For AlGa2SbAs2 (I-4m2), the biaxial strain in the (001) plane is to be found at which the mean nearest-neighbour distance comes to 2.509 Å, with a tolerance of 0.001 Å. The runs are done with PET-MAD-S 1.6 in UPET. Runs can be performed at the following settings only: -0.5, 0, +0.5 and +1 %.

The search is started at 0 %, where 2.504 Å results.

It is known that stretching a crystal usually moves its atoms apart. With the current value too low, the search was therefore moved to +0.5 %, which gave 2.509 Å. The result lies close enough to the target, and no further runs are needed. In total, two runs were made.